Among 14 crystals of space group Cm that contain arsenic, a crystal with a maximum zone-centre phonon frequency without LO shift of 151.5 cm⁻¹, within 8.0 cm⁻¹, is sought. Each candidate is calculated in turn with PET-OMat-S using UPET 0.3.1.

Values of volume per atom for all candidates are available from previous calculations:

\begin{tabular}{lr}
\hline
candidate & volume per atom (Å³) \\
\hline
Al2Ga4As3P3 & 22.2 \\
TiAlIn4As5P & 27.2 \\
GaIn5As6 & 28.6 \\
AlIn2As2P & 26.3 \\
AlIn4AuAs5P & 27.2 \\
Al5InSb4As2 & 28.8 \\
SbAs3Te5Se & 31.7 \\
Y2In3BAs6 & 26.8 \\
TaNb2AsP2 & 16.6 \\
Ga5In2Sb5As2 & 29.8 \\
In4SbAs2P & 30.5 \\
Bi3As & 32.9 \\
Ga2In2AsP3 & 24.3 \\
In4SbAsP2 & 29.6 \\
\hline
\end{tabular}

As a guide, earlier data on crystals of space group Cm that contain arsenic show that the maximum zone-centre phonon frequency without LO shift is mostly lower for those whose volume per atom is larger.

For AlIn4AuAs5P, the first candidate, the maximum zone-centre phonon frequency without LO shift comes out as 324.1 cm⁻¹. Since the value exceeds the target, a crystal with a larger volume per atom is chosen next. This is Bi3As, at 32.9 Å³, which gives 148.9 cm⁻¹. This matches the target within the tolerance, so this crystal is the one sought.